## Determination of the strain along [100] under uniaxial stress at which Ti2V2Si3Ge (Pm) attains a prescribed transverse strain

Runs at different values of the strain along [100] under uniaxial stress were performed with MACE-MPA-0 in MACE in order to bring the transverse strain of Ti2V2Si3Ge (Pm) to 0.25 %, within 0.05 %. Only the settings -2.4, -1.2, +1.2 and +2.4 % could be sampled in the runs.

At +1.2 %, a value of -0.25 % is obtained. The last value was found to be too low. This points to the side of -2.4 %, because a crystal that is stretched in one direction usually shrinks across it, and a value of 0.56 % was obtained with that setting. The last two runs define a straight line that meets the target near -1.0 %. The closest setting that can be used is -1.2 %, which gives 0.27 %. This is within the tolerance of the target, 0.25 %, and the search was ended after three runs.